Using MACE 0.3.16 with MACE-MPA-0+D3(BJ), a series of runs is made to locate the share of Si replaced by Sn at which the transverse speed of sound of SiC (zinc blende) matches 3.91 km/s to within 0.20 km/s. It should be borne in mind that the workflow permits runs at 0, 25, 50, 75 and 100 % alone.

The first run, at 25 %, gives 5.04 km/s.

This is above the target, and a single run does not show which way to move, so a second run is made at 50 %. It gives 3.98 km/s.

The target is reached to within tolerance, and the search ends.